### Which biaxial strain in the (001) plane gives Sr2ZrHfO6 (P2_1/c) the mean nearest-neighbour distance we want?

We want to know at which biaxial strain in the (001) plane the mean nearest-neighbour distance of Sr2ZrHfO6 (P2_1/c) comes to 2.196 Å, allowing 0.001 Å either way. PBE calculations in VASP will tell us. You can only run the calculation at the following settings: 0, +0.8, +1.6 and +2.4 %.

Starting at 0 %, we obtain 2.187 Å. We move to +1.6 %, since the value so far is too low and stretching a crystal usually moves its atoms apart. This run gives 2.201 Å. Drawing a straight line through the last two results, we expect the target at about +1.03 %. We run at the closest available setting, +0.8 %, and get 2.196 Å. We are within the tolerance now, so the search stops here after three runs.